### Worked example: finding the share of Sn replaced by Ti at which SnO2 (rutile) reaches a chosen density

We want the share of Sn replaced by Ti that brings the density of SnO2 (rutile) to 5.21 g/cm³, with a tolerance of 0.10 g/cm³. To find it, we run calculations with MS-B86bl in VASP at several settings. For this exercise, a calculation can be done at 0, 25, 50, 75 and 100 %, but not in between or beyond these values.

At 0 %, the first calculation gives 6.71 g/cm³.

We began at one end of the range and got a value above the target. The search can only continue in one direction now. Trying 50 % gives 5.51 g/cm³.

Since the last change went the right way but not far enough, the next setting is 100 %. It gives 4.14 g/cm³.

With the target between the values at 50 % and 100 %, we choose 75 % next. This gives 4.85 g/cm³.

The target of 5.21 g/cm³ lies between the results for 50 % and 75 %, which are neighbours among the available settings, but neither result is within the tolerance. The closest is 50 %, with 5.51 g/cm³. A straight line between the two results would reach the target at about 61 %.